Which biaxial strain in the (0001) plane yields the wanted volume per atom in SrMnO3 (P6_3/mmc)

Which biaxial strain in the (0001) plane gives SrMnO3 (P6_3/mmc) a volume per atom of 11.269 Å³? A deviation of up to 0.040 Å³ is accepted. The volume per atom is calculated with PBE in VASP. The available settings are -4.5, -3, -1.5 and 0 %. No others can be computed.

Start at 0 %. This gives 12.055 Å³.

So far the result is too high. We know that stretching a crystal usually gives it more volume. That points to −1.5 %, which gives 11.784 Å³.

A straight line through the last two runs reaches the target near −4.4 %. The nearest available setting is −4.5 %, which gives 11.260 Å³.

That is within the tolerance, so no further run is needed. Total: three runs.